At which shear strain between [001] and [010] does the mean nearest-neighbour distance of BaSrRu2O6 (Amm2) reach 2.137 Å, within 0.001 Å? I answer this with SevenNet-0 calculations in SevenNet 0.13.0. Runs are possible at 0, +1.5, +3 and +4.5 %, and at no settings outside this list.

At +1.5 %, the first calculation yields 2.140 Å. This is too high. To learn which way to move, I run a second point at +4.5 %, which gives 2.134 Å.

The straight line through the last two results crosses the target at about +3.0 %. At the nearest setting, +3 %, I get 2.137 Å. With that, the target is met and no further runs are needed.